The aim was to find the share of Lu replaced by Zr at which the Debye temperature of LuB2 (P6/mmm) reached 648.1 K within 20.0 K. This was determined from PET-OMAD-S calculations in UPET 0.3.1. The grid of settings comprised 0, 33.3, 66.7 and 100 % only.

At 100 %, the initial calculation yielded 862.6 K.

The starting run was made at the end of the available range, and its value was too high. Only settings on one side were left, and 33.3 % was tried next. It gave 641.5 K.

With this result inside the tolerance, the search ended.